This search looked for the shear strain between [1-100] and [0001] that brought the mean nearest-neighbour distance of Pb2SeS (R-3m) to 3.008 Å, within 0.004 Å, using MACE-MPA-0 calculations in MACE 0.3.16. Runs were possible only at 0, +1.5, +3 and +4.5 %.

The search began at 0 %, which gave 3.044 Å. Because the first run had already used an extreme setting and its value was too high, the search could only move in one direction. The next run used +3 %, which gave 3.000 Å. With the target between the values at 0 % and +3 %, the next setting was +1.5 %, which gave 3.022 Å. The search ended without a match. Settings +1.5 % and +3 % are neighbours, and their results bracketed 3.008 Å, yet both fell outside the tolerance. +3 % came closest at 3.000 Å, and linear interpolation placed the target near +2.5 %.

All runs described above are listed below in the order in which they were carried out.

| strain (%) | mean nearest-neighbour distance (Å) |
|---|---|
| 0 | 3.044 |
| 3 | 3.000 |
| 1.5 | 3.022 |